Which of these 8 crystals of space group I4/mcm comes to a minimum direct gap of 1.7 eV, within 0.1 eV? Each is calculated in turn with LDA using SIESTA. The candidates and their formation energies, as found in earlier calculations, are these:

| candidate | formation energy (eV/atom) |
|---|---|
| ScInO3 | -2.42 |
| SrHfO3 | -3.97 |
| MgSnO3 | -2.14 |
| MgTiO3 | -3.29 |
| ScAlO3 | -3.71 |
| MgZrO3 | -3.28 |
| ScGaO3 | -2.90 |
| MgHfO3 | -3.39 |

Previous work on crystals of space group I4/mcm shows that their formation energies and minimum direct gaps mostly move in opposite directions, which guides the selection.

The calculation for ScGaO3, the first candidate, gives 2.6 eV. Since the value exceeds the target, MgSnO3 follows, with a higher formation energy of -2.14 eV/atom. It yields 1.7 eV. That settles the search: this crystal is the one wanted.